Here we look for a strain along [11-20] under uniaxial stress that brings the density of LuY2Ni3Sb3 (P3m1) to 8.13 g/cm³. The tolerance is 0.01 g/cm³. The runs use PET-MAD-S 1.6+D3(BJ) in UPET 0.3.1. Pick from -2, -1, 0, +1 and +2 %. Those are the only settings we can run.

The first run, at +1 %, gives 8.05 g/cm³. The last value was too low. Since stretching a crystal usually lowers its density, the right move is toward 0 %. The result there is 8.09 g/cm³. A straight line through the last two points meets the target at roughly -1.0 %. So we try -1 % next. The result is 8.13 g/cm³. The search ends here, after three runs, since this result meets the target within the tolerance.